For InAs (zinc blende), the share of In replaced by Al is varied until the calculated mean nearest-neighbour distance equals 2.52 Å within 0.01 Å. All runs use SevenNet-l3i5 in SevenNet. Calculations are available only at the settings 0, 25, 50, 75 and 100 %.

The first run, at 100 %, gives 2.48 Å. The result of the first run, made at an end of the range, is too low. Only settings on one side are left, and 50 % comes next, giving 2.55 Å. The last two results, joined by a straight line, point to about 71 %. Since the nearest available setting is 75 %, the next run is made there. It gives 2.52 Å. This is close enough to the target of 2.52 Å, and the search stops.